Using UPET 0.3.1 with PET-OMAD-S, 10 crystals of space group P3m1 that contain carbon are screened one at a time for a shear modulus of 100.7 GPa, within 5.0 GPa. From earlier calculations, the formation energy of each candidate is:

```
candidate  formation energy (eV/atom)
Ta2W3C2N3                     −0.6871
HfNbWC3                       −0.5375
HfVWC3                        −0.4748
HfTaWC3                       −0.5606
MgAl2GeC                       0.1236
HfV2CN2                       −1.1379
NbSiGeC                        0.1431
HfV5CN5                       −1.1692
TaSi5C6                       −0.1346
TaNbC2                        −0.6619
```

As earlier results for crystals of space group P3m1 that contain carbon show, a higher formation energy usually means a lower shear modulus. Candidates are chosen with this in mind. Run 1: Ta2W3C2N3, with 213.0 GPa. Next, NbSiGeC, picked for its higher formation energy of 0.1431 eV/atom because the last value was too high. It returns 50.0 GPa. Drawing a straight line through the last two points places the target near a formation energy of −0.1151 eV/atom. TaSi5C6 (−0.1346 eV/atom) is nearest among those left and gives 98.5 GPa. Since this crystal fits, the search stops after three runs.